# Finding a given band gap within crystals that contain oxygen

The aim is to find, among 13 crystals that contain oxygen, one with a band gap of 1.55 eV, within 0.20 eV. Candidates are calculated one by one with PBE in the unnamed plane-wave code.

The formation energy of every candidate is known from earlier calculations:

```
candidate   structure  formation energy (eV/atom)
Ta2NbPO10          Pm                     -2.4045
BaCaRu2O6        Imm2                     -1.7416
MgGeSnO5         Amm2                     -1.8257
MgWO4            P2/c                     -2.4355
LaAl2BiO6         R32                     -2.6490
LiAlO2       P4_12_12                     -2.7222
BaCaHf2O6       I-42m                     -3.2858
MnRuO3            R3c                     -1.1942
NaLaTi2O6        Cmmm                     -3.0180
ZrTi2Pb3O9       P4mm                     -2.3513
Sr3Zr2SnO9       Cmmm                     -2.8915
DyGaO3            R3c                     -2.5326
TiO2             C2/m                     -3.0555
```

Earlier results for crystals that contain oxygen show that a higher formation energy mostly goes with a smaller band gap. This guides the choice. The first run, on MnRuO3, yields 0.00 eV. Too low, so the search moves to a lower formation energy and takes BaCaRu2O6 (-1.7416 eV/atom), which yields 0.00 eV. The value falls short of the target, which points to a lower formation energy. ZrTi2Pb3O9, with -2.3513 eV/atom, gives 1.89 eV. Since the result lies above the target, MgGeSnO5 comes next, with a higher formation energy of -1.8257 eV/atom. Its value is 1.75 eV. This crystal fits the target, and no further candidates are needed.